Calculations with PBEsol in SIESTA 5.4.2 were used to find the strain along [001] under uniaxial stress at which TiRh (P4/mmm) has a Fermi velocity of 3.38 ×10⁵ m/s, within 0.01 ×10⁵ m/s. The settings at which runs are possible are limited to -3, -1.5, 0, +1.5 and +3 %.

The search was started at 0 %, where 3.47 ×10⁵ m/s was obtained. Too high a value was obtained, and one run does not show which way to go. A second run at -1.5 % gave 3.41 ×10⁵ m/s.

The step brought the value closer, but not close enough, so -3 % was tried next, further in the same direction. It gave 3.37 ×10⁵ m/s. This agrees with the target of 3.38 ×10⁵ m/s within the tolerance. In total, three runs were made.